One at a time, candidates from 9 crystals of space group Pm are calculated with Stillinger-Weber in LAMMPS 22 Jul 2025 until one shows a shear modulus of 26.47 GPa, within 0.50 GPa.

The table below lists the mean nearest-neighbour distance of each candidate, taken from calculations made earlier.

```
candidate    mean nearest-neighbour distance (Å)
Zn5Cd2HgS8                                  2.37
ZnCd3Se4                                    2.54
Cd3HgTe2Se2                                 2.67
Cd5TeSe3S                                   2.61
Cd4TeSeS2                                   2.57
Zn5Hg3S8                                    2.38
Zn2Cd2SeS3                                  2.42
Hg4TeSeS2                                   2.58
Zn4TeSeS2                                   2.41
```

Since earlier results for crystals of space group Pm mostly pair a larger mean nearest-neighbour distance with a lower shear modulus, the candidates are chosen accordingly.

The first candidate is ZnCd3Se4, whose shear modulus comes out as 31.33 GPa. The result is too high. The next candidate therefore has a larger mean nearest-neighbour distance: Cd5TeSe3S, at 2.61 Å, which gives 29.40 GPa. This is too high, so a crystal with a larger mean nearest-neighbour distance comes next: Cd3HgTe2Se2, with a mean nearest-neighbour distance of 2.67 Å. It gives 22.29 GPa. Taken together, the results and the rule that guided the search place the wanted crystal at a mean nearest-neighbour distance between 2.61 Å and 2.67 Å. None of the candidates not yet computed falls in this interval, so the search ends without a match. The closest result is that of Cd5TeSe3S, at 29.40 GPa.